Among 9 crystals that contain barium, one is sought with a minimum direct gap of 5.83 eV, within 0.20 eV. Since each minimum direct gap must be calculated with LDA in GPAW, the candidates are taken one by one. The crystal structures had been relaxed with HSE06 before these calculations. The mean atomic mass is already known for each candidate and is listed below.

<table>
<tr><th>candidate</th><th>structure</th><th>mean atomic mass (u)</th></tr>
<tr><td>Ba3ZnN2O</td><td>P4/mmm</td><td>74.5</td></tr>
<tr><td>Ba3ZrTi2O9</td><td>P-3m1</td><td>49.5</td></tr>
<tr><td>BaSrScBiO6</td><td>R3</td><td>57.5</td></tr>
<tr><td>Ba2SrS3</td><td>Immm</td><td>76.4</td></tr>
<tr><td>Ba4BiPSe</td><td>I4mm</td><td>124.0</td></tr>
<tr><td>BaSrPb2O6</td><td>Imm2</td><td>73.5</td></tr>
<tr><td>BaW2S6</td><td>C2/m</td><td>77.5</td></tr>
<tr><td>BaSiF6</td><td>R-3m</td><td>34.9</td></tr>
<tr><td>BaSnF6</td><td>R-3m</td><td>46.3</td></tr>
</table>

Among crystals that contain barium, a higher mean atomic mass has mostly been found together with a smaller minimum direct gap in earlier results. The search makes use of this.

For Ba3ZrTi2O9, taken first, the result is 2.24 eV.

Since the value lies below the target, BaSiF6 follows, with its lower mean atomic mass of 34.9 u. It yields 7.34 eV.

A linear estimate from the last two results suggests a mean atomic mass of about 39.2 u. The closest remaining candidate is BaSnF6, at 46.3 u, which yields 4.94 eV.

In total, three runs were carried out. Their results, like the rule used to choose candidates, indicate that the wanted crystal should have a mean atomic mass between 34.9 u and 46.3 u. Since no untried candidate lies within these bounds, the search stops at this point. The nearest value obtained was 4.94 eV, for BaSnF6.